We look for a mean nearest-neighbour distance of 1.6539 Å, to within 0.0300 Å, among 13 crystals of two elements, calculating the candidates one by one with PET-OMat-S+D3(BJ) in UPET 0.3.1. Each candidate comes with a known mean atomic mass, as listed below.

```
candidate          mean atomic mass (u)
FeSe2 (Pnnm)                         71
Nb2O5 (C2/c)                         38
AlTe (R-3m)                          77
SiS2 (P4_2/nmc)                      31
BeS (zinc blende)                    21
RuSe2 (Pnnm)                         86
TiCl4 (P2/c)                         38
HfO2 (P4_2/nmc)                      70
SiC3 (P-6m2)                         16
P3N5 (Imm2)                          20
RuS2 (Pnnm)                          55
Co3O4 (Fd-3m)                        34
MnO2 (P4_2nm)                        29
```

Among crystals of two elements, a higher mean atomic mass has mostly gone together with a larger mean nearest-neighbour distance in earlier results. This helps us decide which candidate to try.

The first candidate is SiS2, and its mean nearest-neighbour distance comes out as 2.1510 Å. The result is above the target, so we pick a crystal with a lower mean atomic mass. SiC3, at 16 u, gives 1.6320 Å. This is the crystal we were looking for, and the search ends here.